Finding the pressure that gives Na4MnSN2 (P4/mmm) a chosen mean nearest-neighbour distance

The goal here is to find the pressure at which Na4MnSN2 (P4/mmm) has a mean nearest-neighbour distance of 2.246 Å, within 0.003 Å. We answer this with PBEsol, using VASP. Calculations are available at 0, 1.5, 3, 4.5 and 6 GPa and at no other settings.

The search begins with a run at 0 GPa, which gives 2.278 Å.

At this point the value is too high. It is known that pressure usually brings the atoms closer together, so the search moves to 1.5 GPa. The result there is 2.260 Å.

From the last two runs, a linear estimate gives about 2.7 GPa. The run at 3 GPa, the nearest setting available, yields 2.245 Å.

This is within the tolerance, so the search ends after three runs.

The runs discussed above are gathered in the following table, listed in the order they were carried out.

```
pressure (GPa),mean nearest-neighbour distance (Å)
0,2.278
1.5,2.260
3,2.245
```